# Search over biaxial strain in the (100) plane for a target volume per atom in MnGaGe (P4/nmm)

Search log for MnGaGe (P4/nmm): which biaxial strain in the (100) plane gives a volume per atom of 15.22 Å³, with a tolerance of 0.01 Å³? Each point is a PET-OMat-S calculation in UPET. Of all possible settings, only -1, -0.5, 0, +0.5 and +1 % can be used in a run.

Run 1, at 0 %, comes out at 15.15 Å³.

Current result is too low, and stretching a crystal usually gives it more volume. That points to +0.5 %, which comes out at 15.22 Å³.

That is within tolerance, so the search stops here.